Tuning the lattice parameter a of TiSi2 (Cmcm) by share of Si replaced by Al

At what share of Si replaced by Al does the lattice parameter a of TiSi2 (Cmcm) reach 3.62 Å, within 0.02 Å? To be settled by r2SCAN calculations in the unnamed plane-wave code. Only 0, 37.5, 50, 75 and 100 % can be run, and nothing else is available.

At 75 % the result is 3.85 Å.

Too high so far, and one run does not show which way to move. Second run at 50 %: 3.69 Å.

From a linear estimate the target lies at about 39 %. The run at 37.5 %, as near as is available, gives 3.63 Å.

That meets the target of 3.62 Å within tolerance. No further runs needed.

Each of the runs above appears in the following table, in chronological order.

| share replaced (%) | a (Å) |
|---|---|
| 75 | 3.85 |
| 50 | 3.69 |
| 37.5 | 3.63 |